**Which pressure brings the density of TiAlIrRu (P4mm) to a set value**

We look for the pressure that brings the density of TiAlIrRu (P4mm) to 11.25 g/cm³, allowing a deviation of 0.02 g/cm³. The runs are PET-OMat-S+D3(BJ) calculations carried out in UPET. Calculations are available only at 0, 3, 6 and 9 GPa, so the answer has to be chosen from among these settings.

At 9 GPa, the first run gives a value of 11.51 g/cm³. As the value we have is too high, we use the fact that pressure raises the density to decide where to go next. This points to 6 GPa, for which the calculation gives 11.38 g/cm³. A straight line through the last two runs reaches the target at about 3.0 GPa. The nearest available setting is 3 GPa, which gives 11.25 g/cm³. That is close enough to the target, and the search is complete after three runs.